To find which of 14 crystals of three elements reached a density of 5.477 g/cm³, within 0.200 g/cm³, candidates were calculated singly with SevenNet-l3i5 in SevenNet 0.13.0. Each candidate's mean atomic mass was already available and is listed below.

| candidate | structure | mean atomic mass (u) |
|---|---|---|
| Nb2CN | R-3m | 53.0 |
| NbBiO4 | I-4m2 | 61.0 |
| AgPbF6 | P-1 | 53.6 |
| TiNb3Ru4 | Cmmm | 91.4 |
| ZnIn2O4 | spinel | 51.3 |
| CoNi4Si10 | I4/mmm | 38.3 |
| HfGeO4 | I4_1/amd | 52.5 |
| Zr4CuHg | P4/mmm | 104.8 |
| Zr2S3O | Pmc2_1 | 49.1 |
| BeAg4O6 | R-3m | 48.8 |
| GaIrO4 | I4_1md | 54.3 |
| Ti6BiSb | P-6m2 | 77.2 |
| MgGeN2 | P3m1 | 31.2 |
| Al3AsP2 | P3m1 | 36.3 |

For crystals of three elements, earlier results suggested that a higher mean atomic mass usually meant a higher density, so the search followed that lead. The first candidate was CoNi4Si10, with a density of 4.814 g/cm³. Too low, and the search moved to a higher mean atomic mass, choosing BeAg4O6 (48.8 u), which gave 5.400 g/cm³. This crystal met the target, and the search ended there.